I want to know at which strain along [001] under uniaxial stress the minimum direct gap of AlB2PN2 (Cm) reaches 1.897 eV, within 0.005 eV. I answer this with PBE+D3(BJ) calculations in Quantum ESPRESSO. The available runs cover -1.5, -1, -0.5 and 0 % and nothing in between.

At 0 % the result is 1.926 eV.
My first run used a setting at one end of the available range, and the value came out too high. That left only the settings on one side. I ran −1 % next, and it gave 1.861 eV.
From a straight line through the last two runs I expect the target near −0.45 %, so I go to −0.5 %, the closest available. The result is 1.895 eV.
This result meets the target within the tolerance, and three runs were enough.

The table below gives every run, in the order in which I ran them.

| strain (%) | minimum direct gap (eV) |
|---|---|
| 0 | 1.926 |
| −1 | 1.861 |
| −0.5 | 1.895 |